The question considered here is at which share of Se replaced by S the maximum zone-centre vibration frequency of VCu3Se4 (P-43m) reaches 350 cm⁻¹, to within 5 cm⁻¹. It is answered by calculations with PBEsol in VASP. It should be understood that results can be obtained solely at 0, 25, 50, 75 and 100 %.

At 100 %, the starting point, the result is 451 cm⁻¹. The next run uses 50 % and gives 438 cm⁻¹. It was chosen because the first run, at a setting at one end of the range, had given a value that was too high, which left only settings on one side. The direction was right, the distance too small. A run at 25 %, beyond the last setting, gives 427 cm⁻¹. The last step went in the right direction but not far enough. The next run, at 0 %, gives 347 cm⁻¹. This result agrees with the target of 350 cm⁻¹ within the tolerance, and the search ends after four runs. Interpolated between the runs, the exact target of 350 cm⁻¹ lies at approximately 0.9 %.

For reference, every run is collected below in the order of execution.

```
share replaced (%)  max. vibration at Γ (cm⁻¹)
100                                        451
50                                         438
25                                         427
0                                          347
```